Using share of O replaced by Se to steer GeO2 (P3_121) toward a chosen lattice parameter c

At which share of O replaced by Se does the lattice parameter c of GeO2 (P3_121) reach 7.22 Å, within 0.08 Å? We answer this with SevenNet-0 calculations in SevenNet 0.13.0. Only the settings 0, 66.7, 83.3 and 100 % are available, so the search is limited to these values.

The first run, at 66.7 %, gives 6.87 Å. Since the value is too low and one run cannot tell the direction, we also run at 100 %. The result is 7.41 Å. A linear estimate based on the last two runs gives 88 %. Next is 83.3 %, the closest available setting, with a result of 7.20 Å. The result matches the target within the tolerance, so we stop here.

The runs described above are summarized below in the order they were performed.

```
share replaced (%)  c (Å)
66.7                 6.87
100                  7.41
83.3                 7.20
```